Matching a wanted transverse speed of sound among crystals of three elements

Goal: find which of 11 crystals of three elements has a transverse speed of sound of 2.773 km/s, within 0.200 km/s. Candidates are calculated one at a time with PBEsol in the unnamed code.

Known volume per atom of the candidates, from earlier calculations:

| candidate | volume per atom (Å³) |
|---|---|
| ThPt2Si2 (Fmmm) | 17.59 |
| B4AsP3 (R3m) | 12.03 |
| Al4SbAs3 (Pm-3m) | 19.42 |
| MoSiC2 (R3m) | 11.47 |
| KGdTe2 (R-3m) | 34.86 |
| Si3Sn3N8 (Imm2) | 10.71 |
| ZnCd5O6 (P31m) | 15.27 |
| LuWO4 (Cmmm) | 12.43 |
| Li2NbF6 (P-31m) | 10.80 |
| Sc2AlN3 (I4/mmm) | 10.34 |
| MgZnSe2 (R3m) | 24.18 |

Earlier results for crystals of three elements show that those with a larger volume per atom mostly have a lower transverse speed of sound. This guides the choice.

1. We start with MoSiC2. Its transverse speed of sound comes out as 4.283 km/s.
2. This is too high, so next is a crystal with a larger volume per atom: ThPt2Si2, with 17.59 Å³. It gives 2.090 km/s.
3. Linear estimate from the last two results: volume per atom about 15.68 Å³. Nearest remaining: ZnCd5O6, with 15.27 Å³, giving 1.705 km/s.
4. Contrary to the rule of thumb, ZnCd5O6 moved the result away from the target. Volume per atom alone does not decide it, and we go on. Since the value is too low, we pick B4AsP3, whose volume per atom is smaller at 12.03 Å³. The result is 6.486 km/s.
5. A linear estimate from the last two results places the target near a volume per atom of 14.55 Å³. The closest remaining candidate is LuWO4, at 12.43 Å³, which gives 2.839 km/s.

That matches the target of 2.773 km/s, so this crystal is the one sought. The search ends after five runs.